### Search over biaxial strain in the (001) plane for a target strain normal to the plane in YSc5InN7 (Cm)

The aim here is to find the biaxial strain in the (001) plane at which the strain normal to the plane of YSc5InN7 (Cm) reaches 1.39 % within 0.10 %, using PBE calculations in CP2K. Runs are available at -2, -1, +1 and +2 % and at no other settings, which means the setting in question can only be one of these.

The search begins at −1 %, where the result is 0.63 %.
It is known that a crystal that is stretched in a plane usually gets thinner across it. With the current value too low, this pointed the search toward −2 %, and the run there gave 1.32 %.
Since the value is within the tolerance, the search ends at this run, having used two runs in total.